## Finding the biaxial strain in the (0001) plane that gives SiGe4SnN8 (R3m) the wanted mean nearest-neighbour distance

At which biaxial strain in the (0001) plane does SiGe4SnN8 (R3m) have a mean nearest-neighbour distance of 1.9071 Å? We accept a deviation of 0.0010 Å. The calculations use PBEsol in the unnamed code. Only the settings -1, -0.5, 0, +0.5 and +1 % can be used for the runs.

We start at 0 %. The result is 1.9014 Å.
So far the result is too low. We use a known fact here: stretching a crystal usually moves its atoms apart. This points to +1 %, which gives 1.9124 Å.
We draw a straight line through the last two results. It meets the target at about +0.52 %. We run at +0.5 %, the closest setting we have, and get 1.9069 Å.
We are close enough to 1.9071 Å now, so we stop. In total we made three runs.